Determination of the biaxial strain in the (110) plane that gives MnFe3 (P4/mmm) a prescribed Fermi velocity

Calculations with LDA in FLEUR are used to find the biaxial strain in the (110) plane at which the Fermi velocity of MnFe3 (P4/mmm) comes to 2.370 ×10⁵ m/s, allowing a deviation of 0.004 ×10⁵ m/s. All structures used here were first relaxed with PBE. It should be understood that results can be obtained solely at -2, -1, 0, +1 and +2 %.

Starting at 0 %, one obtains 2.311 ×10⁵ m/s.

As the result is too low and its dependence on the setting is not yet known, a second run is carried out at -2 %. The value obtained is 2.371 ×10⁵ m/s.

It agrees with the target of 2.370 ×10⁵ m/s within the tolerance, which concludes the search.

If one interpolates between the runs, the setting for exactly 2.370 ×10⁵ m/s is about -1.97 %.